**Search for the thickness of a film with (100) faces that yields a specified ionisation energy in HfO2 (P4_2/nmc)**

Calculations with WC, performed in SIESTA 5.4.2, are used to find the thickness of a film with (100) faces that brings the ionisation energy of HfO2 (P4_2/nmc) to 5.762 eV within 0.010 eV. The crystal structures were relaxed beforehand with PBE. The set of settings for which runs are possible is limited to 3.6, 7.2, 10.8 and 14.4 Å.

At 7.2 Å, a value of 5.839 eV is obtained.

As the value is too high and one run gives no indication of the direction to take, the calculation is repeated at 10.8 Å, yielding 5.764 eV. Since the deviation from 5.762 eV is within the tolerance, this setting was accepted and the search was terminated after two runs.